Which of 8 crystals that contain scandium has a maximum zone-centre phonon frequency without LO shift of 280.2 cm⁻¹, within 20.0 cm⁻¹? To answer this, the maximum zone-centre phonon frequency without LO shift is computed for each candidate in turn, with PET-OMAD-S in UPET.

The candidates and their mean nearest-neighbour distances, taken from earlier calculations, are as follows.

```
candidate,structure,mean nearest-neighbour distance (Å)
Sc4InN5,C2/m,2.205
Sc4ZnGa2Ru,R-3m,2.781
ScAu,CsCl type,2.904
ScGa3,Cu3Au type,2.860
ScPS2,C2/c,2.270
Sc2Al2Ga2InN7,Imm2,2.110
ScAsS2,C2/c,2.487
Sc5AlN6,P-6m2,2.100
```

In selecting candidates, use was made of the observation that crystals that contain scandium with a larger mean nearest-neighbour distance mostly have a lower maximum zone-centre phonon frequency without LO shift, according to earlier results.

The first calculation, for ScAu, yields a maximum zone-centre phonon frequency without LO shift of 149.9 cm⁻¹. Since the result is too low, Sc4ZnGa2Ru is chosen next for its smaller mean nearest-neighbour distance of 2.781 Å. Its calculated value is 253.1 cm⁻¹. The result lies below the target, so ScAsS2, whose mean nearest-neighbour distance is smaller at 2.487 Å, is calculated next. It yields 350.5 cm⁻¹. Within the set of candidates, the search produced no match. According to the results and the rule governing the search, a mean nearest-neighbour distance between 2.487 Å and 2.781 Å would be required. No untried candidate has a value in this interval. The result closest to it was 253.1 cm⁻¹, for Sc4ZnGa2Ru.